We looked among 10 crystals that contain magnesium for one whose formation energy came to −2.490 eV/atom, within 0.100 eV/atom, calculating one candidate after another with LDA in SIESTA 5.4.2. For each candidate, the mean nearest-neighbour distance was known from previous calculations. These values are collected in the following table.

| candidate | structure | mean nearest-neighbour distance (Å) |
|---|---|---|
| MgSiSb2 | Pna2_1 | 2.62 |
| Ba2MgWO6 | Fm-3m | 2.12 |
| MgSe | P6_3mc | 2.56 |
| MgZn7Si4 | P-43m | 2.50 |
| Mg7PbTe2Se6 | Amm2 | 2.60 |
| BaMg2Bi2 | P-3m1 | 3.05 |
| Mg3TeSeS | Imm2 | 2.55 |
| MgSiO3 | Cmcm | 1.84 |
| MgCdHgSe3 | P3m1 | 2.59 |
| MgZnO2 | P3m1 | 1.95 |

This rule held for crystals that contain magnesium in earlier results: those with a larger mean nearest-neighbour distance mostly had a higher formation energy. It shaped the order of the search.

1. The calculation for BaMg2Bi2, the first candidate, gave −0.699 eV/atom.
2. Since the value was above the target, MgZn7Si4 was tried next, with a smaller mean nearest-neighbour distance of 2.50 Å. The result was 0.169 eV/atom.
3. With MgZn7Si4, the result drifted away from the target, showing that the mean nearest-neighbour distance was not the whole story. The search carried on. With the result too high, the next pick was MgSiO3, whose mean nearest-neighbour distance was smaller at 1.84 Å. It gave −3.171 eV/atom.
4. According to a linear estimate, the target corresponded to a mean nearest-neighbour distance of about 1.97 Å. The best match left was MgZnO2, at 1.95 Å, giving −2.460 eV/atom.

The match was close enough to −2.490 eV/atom, and the search among the crystals ended with this one.